Goal: the pressure at which the lattice parameter c of HfNbO4 (P-4m2) reaches 4.940 Å, within 0.009 Å. Calculations with PBEsol in Quantum ESPRESSO answer this. Only the settings 0, 5, 10, 15 and 20 GPa are available for runs.

Starting at 0 GPa gives 5.044 Å.

The value so far is too high. Since pressure usually shortens the lattice parameters, the next run used 5 GPa, which gave 4.986 Å.

The last two runs, joined by a straight line, point to about 9.0 GPa. The nearest setting available is 10 GPa, which gives 4.938 Å.

The target, 4.940 Å, is met within tolerance. Search complete.